We look for the biaxial strain in the (001) plane at which ZnTe (zinc blende) has a band gap of 1.495 eV. A result within 0.020 eV of this counts as a match. All runs use HSE06 in PySCF 2.15.1. Before these calculations, the crystal structures had been relaxed with PBE. The settings available to us are limited to 0, +1.2, +2.4 and +3.6 %, so the search has to stay within these values.

The first run, at 0 %, gives 1.736 eV. A value that is too high at an extreme setting narrows the search a good deal: only the settings on one side are left. Following this, we move on to +2.4 %. The calculation gives 1.496 eV. We have reached 1.495 eV within the tolerance, and the search ends here.